**Target volume per atom for BeSe (zinc blende): search over strain along [111] under uniaxial stress**

At which strain along [111] under uniaxial stress does the volume per atom of BeSe (zinc blende) come to 16.66 Å³, within 0.03 Å³? Calculations with PBEsol in Quantum ESPRESSO 7.5 are used to answer this. Calculations are available only at the following settings: -3.6, -2.4, -1.2 and 0 %.

A first calculation at 0 % gives 16.87 Å³. It is known that stretching a crystal usually gives it more volume. As the value was too high, the search moved to −1.2 %, and the result was 16.74 Å³. The linear estimate from the last two runs is about −1.9 %. The run is made at −2.4 %, the nearest available setting, and gives 16.61 Å³. The search ends without a match. The settings −2.4 % and −1.2 % are adjacent, and their results bracket the target of 16.66 Å³, yet both fall outside the tolerance. The closest result, 16.61 Å³, belongs to −2.4 %. A straight line between the two results meets the target at approximately −1.9 %.